Which of 15 crystals of space group Pnma has a minimum direct gap of 6.8 eV, to within 0.2 eV? To find out, the minimum direct gap is calculated for one candidate at a time with r2SCAN in VASP. For each candidate, the mean nearest-neighbour distance has already been calculated. Those values are as follows.

```
candidate  mean nearest-neighbour distance (Å)
LaAsTe                                  3.0080
Ca2SiO4                                 1.8309
RbPbBr3                                 3.0892
YGaO3                                   2.0345
CaGeO3                                  1.9880
ZrO2                                    1.9985
Li3PO4                                  1.6819
LaLuSe3                                 2.8115
Sr2Sn                                   3.3832
CsClO3                                  1.8198
LiTaO3                                  1.9214
In2O3                                   2.1390
BaGaBO4                                 1.6823
Sr2Ge                                   3.2081
Ca2Pb                                   3.2260
```

The choice is guided by what earlier results show for crystals of space group Pnma: those with a larger mean nearest-neighbour distance mostly have a smaller minimum direct gap.

1. First up is CaGeO3: its minimum direct gap comes out at 2.8 eV.
2. That is too low, so the next candidate should have a smaller mean nearest-neighbour distance: Li3PO4, with 1.6819 Å. It gives 6.8 eV.

This is the crystal being sought, so the search ends here.